At which pressure does the lattice parameter a of RbTe2Se6 (R-3m) come to 9.416 Å, within a tolerance of 0.020 Å? To answer this, a series of PET-MAD-S 1.6 calculations was run in UPET 0.3.1. Calculations are available only at 0, 1, 2 and 3 GPa, so the answer can be given only in terms of these settings.

The search begins at 0 GPa, where the calculation yields 9.558 Å. It is established that pressure usually shortens the lattice parameters. As the value found up to this point is too high, the search continued at 2 GPa, where the calculation gave 9.306 Å. From a straight line through the last two results, the target should be reached at about 1.1 GPa, and the run at the nearest available setting, 1 GPa, yields 9.415 Å. Since this agrees with the target of 9.416 Å within the tolerance, no further runs are needed.